At which pressure does the mean nearest-neighbour distance of Mg2Cd4Te3Se3 (P3m1) reach 2.622 Å, within 0.005 Å? Calculations with PET-OMAD-S in UPET 0.3.1 can answer this. Runs were possible at a fixed set of settings only. These were 0, 1.5, 3 and 6 GPa.

A first calculation at 0 GPa gives 2.673 Å. The current value is too high. Here the physics helps, since pressure usually brings the atoms closer together. The next setting is therefore 3 GPa. It gives 2.621 Å. That meets the target of 2.622 Å, so the search is over.